## Finding a crystal with a given density among crystals that contain iron

Among 13 crystals that contain iron, we looked for a crystal whose density came to 6.77 g/cm³, to within 0.20 g/cm³, running PBE in GPAW for one candidate at a time. What we knew going in was the mean atomic mass of each candidate, shown below.

```
candidate         structure  mean atomic mass (u)
FeRu2Sn             Heusler                    94
FePdPt                 Imm2                   119
SrFeNO2              P4/mmm                    38
VFe2Si              Heusler                    48
TiCrFe2S4              P2/m                    42
FeMo3                 Fm-3m                    86
LaFeTe3    cubic perovskite                   116
FeCo                   R-3m                    57
Fe5GeB2              I4/mcm                    47
Fe2CoNi                Cmcm                    57
BaFeSnTe4               I-4                   117
LaFeO3     cubic perovskite                    49
Fe3PO7                  R3m                    28
```

The choice was guided by earlier results for crystals that contain iron, where those with a higher mean atomic mass mostly also had a higher density.

We picked TiCrFe2S4 to start with, and it came out at 4.84 g/cm³.

To bring the value up, the next pick had a higher mean atomic mass. It was FeCo, whose mean atomic mass was 57 u, and the result was 8.29 g/cm³.

Joining the last two results with a straight line, we put the target at a mean atomic mass of roughly 50 u. We took LaFeO3, the closest one left at 49 u, and got 6.88 g/cm³.

This was the crystal we wanted, so we stopped there.